Goal: find the biaxial strain in the (010) plane at which CuAsS (Pnma) has an in-plane stress of 1.2 GPa, give or take 0.1 GPa. Method: PET-OMAD-S in UPET 0.3.1. For this check, the available settings are -1, -0.5, +0.5 and +1 %, so the answer has to come from one of those.

At −1 % the result is −1.3 GPa. The value so far is too low. Since more stretching needs more tensile stress, the next run goes to +0.5 %, which gives 0.6 GPa.

The last two runs, joined by a straight line, hit the target at roughly +0.97 %. +1 % is the nearest setting I can use, and it gives 1.2 GPa. That is within the tolerance, so the search stops here.